Target maximum gap near the Fermi level within aluminium-doped crystals that contain oxygen

Which of 15 aluminium-doped crystals that contain oxygen has a maximum gap near the Fermi level of 1.5 eV, within 0.1 eV? The maximum gap near the Fermi level is calculated with PBE in Quantum ESPRESSO, one candidate at a time. The table lists the change in volume per atom of every candidate, taken from earlier calculations.

| candidate | crystal structure | defect | change in volume (%) |
|---|---|---|---|
| GeSnO4 | P2/c | Al-doped, cell of 24 atoms | 0.03 |
| LaZnPO | P4/nmm | Al-doped, −2.4% biaxial strain in the (001) plane, cell of 32 atoms | -0.53 |
| Mg3Zn2CdO6 | P3m1 | Al-doped, cell of 36 atoms | -0.51 |
| SiGeN2O | Cm | Al-doped, cell of 30 atoms | 2.61 |
| MgSiO3 | Imm2 | Al-doped, cell of 30 atoms | 1.76 |
| Si3GeO8 | Cmmm | Al-doped, cell of 24 atoms | 1.83 |
| MgZn4CdO6 | P3m1 | Al-doped, cell of 36 atoms | -0.47 |
| ZnGa2O4 | spinel | Al-doped, cell of 28 atoms | -1.17 |
| MgZn4O5 | Cm | Al-doped, cell of 30 atoms | -0.19 |
| ZrTiO4 | Pmn2_1 | Al-doped, cell of 24 atoms | -1.29 |
| MgZn5O6 | P3m1 | Al-doped, cell of 36 atoms | -0.18 |
| ZrHfGe2O8 | I-4 | Al-doped, cell of 24 atoms | -0.17 |
| HfGeO4 | Cmmm | Al-doped, cell of 24 atoms | -0.03 |
| SnPb2O4 | P4_2/mbc | Al-doped, cell of 28 atoms | -4.01 |
| Si2N2O | Cmc2_1 | Al-doped, cell of 30 atoms | 2.03 |

Among aluminium-doped crystals that contain oxygen, a larger change in volume per atom has mostly gone with a larger maximum gap near the Fermi level in earlier results, and the choice follows this.

The first candidate is Al-doped Mg3Zn2CdO6. Its maximum gap near the Fermi level comes out at 0.7 eV. The result falls short, so the search moves to a larger change in volume per atom: Al-doped GeSnO4 (0.03 %) yields 1.5 eV. This is the crystal the search was for, and no further candidate is checked.